**Progress on finding a wanted formation energy among crystals of three elements**

Our aim is a crystal with a formation energy of -1.67 eV/atom, within 0.06 eV/atom, among 10 crystals of three elements. We calculate candidates one after the other with SevenNet-0 in SevenNet.

The following table collects the mean nearest-neighbour distance of the candidates from earlier calculations.

| candidate | structure | mean nearest-neighbour distance (Å) |
|---|---|---|
| CdZnS2 | P-4m2 | 2.4272 |
| Ca4Bi2O | I4/mmm | 2.7285 |
| TiMoGe | R3m | 2.5950 |
| Ti2CrN3 | Immm | 2.0826 |
| NbSi5C6 | P3m1 | 1.9074 |
| TiSiO4 | Cmcm | 1.6783 |
| Al8Cu3Pt | C2 | 2.5240 |
| Mg10AlBi | C2 | 3.1032 |
| Ge2SnO6 | C2/c | 1.7915 |
| SbHF2 | P4/mmm | 2.1694 |

Among crystals of three elements, a larger mean nearest-neighbour distance mostly goes with a higher formation energy, according to earlier results. The search uses this to pick candidates.

First we calculate TiMoGe and obtain -0.12 eV/atom. The last value lies above the target, so the next candidate needs a smaller mean nearest-neighbour distance. We choose NbSi5C6 (1.9074 Å), which gives -0.21 eV/atom. To bring the value down, we take TiSiO4, a crystal with a smaller mean nearest-neighbour distance of 1.6783 Å. The result is -2.83 eV/atom. The linear estimate through the last two points is a mean nearest-neighbour distance of 1.7797 Å. The nearest candidate still open is Ge2SnO6, with 1.7915 Å. The result is -1.64 eV/atom. This is the crystal in question, and the search ends after four runs.